TeSe2 (P4_32_12): band gap against biaxial strain in the (110) plane

For TeSe2 (P4_32_12), the band gap depends on the biaxial strain in the (110) plane. Using PBEsol in SIESTA 5.4.2, we search for the biaxial strain in the (110) plane that gives 0.40 eV, within 0.01 eV. Before the calculations, each structure was relaxed using PBE. Consider only -1, 0, +1 and +2 %, since runs at any other setting are not possible here.

The run at 0 % returns 0.48 eV. The value is above the target, and a single point gives no direction. We therefore try +2 %, which gives 0.55 eV. Wrong direction. We try -1 % instead, which gives 0.40 eV. The tolerance is satisfied, and the search is complete.